Objective: a band gap of 7.454 eV ± 0.009 eV for SiO2 (P6_322), reached by adjusting the pressure. Method: HSE06@PBE, run in GPAW 26.7.0. All structures were first relaxed with PBE and then used as input. No settings other than 0, 2, 4, 6 and 8 GPa can be run.

Starting at 0 GPa, the result is 7.242 eV.

With 4 GPa, the next run gives 7.401 eV. This follows from the first run, which used the outermost setting and returned a value that was too low, so only one side of the range was left to search.

Fitting a straight line to the last two results puts the target near 5.3 GPa. A run at 6 GPa, the nearest available setting, yields 7.452 eV.

This is within tolerance of the target, and the search ends.